For CdCuAgSiTe4 (I-4), we ask which biaxial strain in the (001) plane gives a mean nearest-neighbour distance of 2.6438 Å, with a tolerance of 0.0007 Å, and answer it with PET-OMat-S runs in UPET. Runs can be performed at -0.8, 0, +0.8 and +1.6 %, but not at any intermediate setting.

Our first run is at +1.6 % and gives 2.6527 Å. The value we have is too high, and stretching a crystal usually moves its atoms apart. This places the next run at 0 %, which returns 2.6441 Å. This is within the tolerance, so the search ends here after two runs.